Search among 11 crystals that contain tungsten for a density of states near the Fermi level of 0.410 states/eV per atom, tolerance 0.020 states/eV per atom. Method: WC in GPAW 26.7.0, one candidate per run.

Volume per atom for each candidate, known from earlier calculations:

```json
[
  {"candidate": "TaVW2", "structure": "Pmmm", "volume per atom (Å³)": 15.6},
  {"candidate": "Ta4W5", "structure": "P-3m1", "volume per atom (Å³)": 16.5},
  {"candidate": "TaWMo2P4", "structure": "P-6m2", "volume per atom (Å³)": 17.9},
  {"candidate": "WSi2", "structure": "I4/mmm", "volume per atom (Å³)": 13.5},
  {"candidate": "TiTaWMo", "structure": "Cmm2", "volume per atom (Å³)": 16.1},
  {"candidate": "AlW3", "structure": "Pm-3n", "volume per atom (Å³)": 15.3},
  {"candidate": "TaWMo2As4", "structure": "P-6m2", "volume per atom (Å³)": 20.3},
  {"candidate": "WMo", "structure": "Cmmm", "volume per atom (Å³)": 15.6},
  {"candidate": "Nb4W5", "structure": "P-3m1", "volume per atom (Å³)": 16.4},
  {"candidate": "WS3", "structure": "ReO3 type", "volume per atom (Å³)": 25.1},
  {"candidate": "Ti2AlW", "structure": "P4/mmm", "volume per atom (Å³)": 15.8}
]
```

For crystals that contain tungsten, earlier results show a trend: those with a larger volume per atom mostly have a higher density of states near the Fermi level. The search uses this. The first run is on Nb4W5. It gives 0.523 states/eV per atom. The result is above target. We move to a smaller volume per atom and pick AlW3 (15.3 Å³). Result: 0.416 states/eV per atom. This is the crystal in question, and the search is done.